The task is to find the strain along [010] under uniaxial stress that brings the uniaxial stress of Al5CoNi2Pt2 (C2/m) to 1.18 GPa within 0.20 GPa. I use PET-OMat-S in UPET for each run. The settings available to me are -1.6, -0.8, +0.8 and +1.6 %, and nothing in between.

My first calculation is at -1.6 %, and the result is -1.95 GPa. The result is too low. I know that more stretching needs more tensile stress, so the next setting is -0.8 %. It gives -0.98 GPa. I draw a straight line through the last two results. It meets the target near +0.98 %, so I run at +0.8 %, the closest setting, and get 1.09 GPa. This satisfies the tolerance, so no further run is needed.